**Finding the pressure that gives YSc2Al3O9 (Cmmm) its wanted lattice parameter a**

This search asks at which pressure YSc2Al3O9 (Cmmm) reaches a lattice parameter a of 5.1533 Å, within 0.0030 Å. GPAW with PBE supplies the values. Only the settings 0, 2, 4 and 6 GPa are available for a run, and the search stays within them.

A first run at 0 GPa returns 5.2037 Å. The current result is too high. Since pressure usually shortens the lattice parameters, the next run moves to 2 GPa, which gives 5.1855 Å. Drawing a straight line through the last two results, we expect the target at about 5.5 GPa. The closest setting we can use is 6 GPa, which yields 5.1521 Å. This lies within the tolerance, so the search stops after three runs.

All runs from the steps above appear in the table below, in the sequence in which they take place.

```
pressure (GPa)   a (Å)
0               5.2037
2               5.1855
6               5.1521
```